This section locates, by SevenNet-0 calculations in SevenNet 0.13.0, the biaxial strain in the (0001) plane for which the mean nearest-neighbour distance of Au4Ru (R-3m) equals 2.812 Å within 0.001 Å. Calculations are available only at -0.75, 0, +0.75 and +1.5 %.

The calculation at 0 %, the starting point, gives 2.802 Å. It is known that stretching a crystal usually moves its atoms apart. As the result was too low, the search moved to +0.75 % and obtained 2.807 Å.

The linear estimate from the last two runs places the target near +1.50 %. We run at +1.5 %, the closest available setting, and obtain 2.812 Å. The target of 2.812 Å is thus met within the tolerance, and the search stops here.

The runs described above are listed below in the order in which they were made.

| strain (%) | mean nearest-neighbour distance (Å) |
|---|---|
| 0 | 2.802 |
| 0.75 | 2.807 |
| 1.5 | 2.812 |